Which of 12 films that contain germanium has an ionisation energy of 4.1 eV, within 0.1 eV? We answer this by calculating the ionisation energy with PBEsol in VASP, one candidate after the other. The crystal structures were relaxed beforehand with LDA, a different method from the one used for these values. Earlier calculations give the band gap of each candidate, listed in the table below.

```
candidate,crystal structure,film,band gap (eV)
SiGeO4(100),Pmn2_1,5.5 Å,3.03
CsAgGeCl6(111),–,"11 Å, Ag at the surface",1.53
GeO2(101),–,"7 Å, O at the surface",1.22
Cs2GeCl6(111),–,"11 Å, Cs at the surface",2.27
CsLiGeCl6(111),–,"11 Å, Li at the surface",1.93
ZnGeAs2(110),–,"8 Å, As at the surface",0.32
Ge3Se2O4(101),–,"7 Å, Se at the surface",0.68
Zn2Ge2As3P(110),–,"8 Å, P at the surface",0.40
GeTe(100),–,"12 Å, Ge at the surface",0.35
Si3Ge(100),C2/m,"18.9 Å, H-capped",0.65
Ge3S2O4(101),–,"7 Å, S at the surface",1.12
Si2Ge3Sn(010),Imm2,"12.0 Å, H-capped",0.50
```

Among films that contain germanium, a larger band gap has mostly gone with a higher ionisation energy in earlier results, and the search uses this to choose the next candidate.

The first candidate is Si3Ge(100), and its ionisation energy comes out as 4.6 eV. Since the value is too high, we pick GeTe(100), whose band gap is smaller at 0.35 eV. The calculation gives 4.1 eV. Its result is within the tolerance, so the search stops here with this crystal as the answer.